### Screening of crystals that contain zinc for a target band gap

Calculations with PBEsol+D3(BJ) in Quantum ESPRESSO are made, candidate by candidate, to find which of 10 crystals that contain zinc reaches a band gap of 2.111 eV within 0.100 eV. The calculations were performed on structures relaxed in advance with r2SCAN. Values of mean atomic mass, already known, are tabulated for the candidates below.

\begin{tabular}{lr}
\hline
candidate & mean atomic mass (u) \\
\hline
MgZn3O4 (Cc) & 35.56 \\
Zn6TeSeS4 (P3m1) & 60.59 \\
ZnI2O6 (P2\_1) & 46.13 \\
Mg2Zn2CdSe5 (I-4m2) & 68.66 \\
ZnCuTeS (R3m) & 72.15 \\
Mg2ZnCdO4 (R-3m) & 36.30 \\
ZnIn2SnSb4 (Pmm2) & 112.60 \\
MgZn5Se6 (Pmm2) & 68.75 \\
Mg2ZnCdO4 (Pmm2) & 36.30 \\
Mg5ZnO6 (Cmmm) & 23.57 \\
\hline
\end{tabular}

The choice is guided by earlier results for crystals that contain zinc, in which a higher mean atomic mass mostly came with a smaller band gap.

A value of 0.000 eV is calculated for the first candidate, ZnCuTeS. As the last value lies below the target, Mg5ZnO6, with a lower mean atomic mass of 23.57 u, follows. It yields 2.818 eV. By linear estimate, the target corresponds to a mean atomic mass of about 35.76 u. The next candidate is therefore MgZn3O4, whose mean atomic mass is 35.56 u. It gives 1.296 eV. From the results so far and the rule guiding the search, a mean atomic mass between 23.57 u and 35.56 u is indicated for the wanted crystal. No untried candidate falls in this range, and the search is ended after three runs. The closest result was obtained for Mg5ZnO6, with 2.818 eV.